Calculations with SevenNet-l3i5, run in SevenNet, are used here to find which of 13 crystals of space group I-4m2 has an elastic constant C33 of 300.28 GPa, within a tolerance of 10.00 GPa, testing one candidate at a time. Previous calculations have established the mean nearest-neighbour distance of every candidate. These values are collected in the following table.

```
candidate	mean nearest-neighbour distance (Å)
Co2PtIr	2.64
LaTa2CuO7	2.04
Zn5Te4Se	2.63
LaTi2TaO8	1.90
HfSi2SnO8	1.72
ZrSi2Ge3	2.44
ZrSi2SnO8	1.73
TiSi2SnO8	1.71
SrCoNiAs2	2.54
YTaSi2O8	1.73
Al3SbAs2	2.54
FeCoB2	1.96
TaVO4	2.00
```

The choice of candidates is guided by what earlier results show for crystals of space group I-4m2: a larger mean nearest-neighbour distance usually comes with a lower elastic constant C33.

First in line is LaTi2TaO8, with a result of 331.36 GPa. This is too high, so the next candidate should have a larger mean nearest-neighbour distance: FeCoB2, with 1.96 Å. It gives 305.75 GPa. This is close enough to the target of 300.28 GPa, so this crystal is the one the search was looking for, found after two runs.